For BeO (P4_2/mnm), the biaxial strain in the (001) plane giving a volume per atom of 7.13 Å³ within 0.01 Å³ is located with PET-OMAD-S+D3(BJ) calculations in UPET. Calculations are available only at -1, -0.5, 0, +0.5 and +1 %.

The calculation at 0 % comes first and gives 7.03 Å³. The value so far is too low. Since stretching a crystal usually gives it more volume, the next setting is +0.5 %, which gives 7.08 Å³. A straight line through the last two runs reaches the target at about +1.00 %. The nearest available setting, +1 %, gives 7.13 Å³. This meets the target within tolerance, which ends the search.